### Matching a required minimum direct gap within a set of crystals of four elements

Calculations with PBE0 in the unnamed plane-wave code are used to find, among 8 crystals of four elements, one whose minimum direct gap equals 1.4 eV within 0.1 eV. One candidate is calculated at a time. Prior to these calculations, all structures had been relaxed using r2SCAN.

The mean atomic mass, known for all candidates, is given in the table below.

| candidate | mean atomic mass (u) |
|---|---|
| NbGa2SbO8 (Cm) | 40 |
| Sc2GeTe2S2 (Imm2) | 69 |
| BaSrZr2O6 (Cmmm) | 50 |
| ZnCdSeS (Pmm2) | 72 |
| Sc2NbSbO8 (Cm) | 36 |
| Zn2BeSe2S (P3m1) | 55 |
| Ba3HfTi2O9 (Cmmm) | 55 |
| Li4HfCO6 (C2) | 26 |

In earlier results for crystals of four elements, the minimum direct gap was mostly smaller when the mean atomic mass was higher. This tendency is used to select among the candidates.

The search starts with Sc2NbSbO8, which gives 6.1 eV. As the result exceeds the target, the next candidate should have a higher mean atomic mass. Sc2GeTe2S2, with 69 u, yields 1.4 eV. The result is close enough to 1.4 eV, so this is the crystal that was looked for. The search took two runs.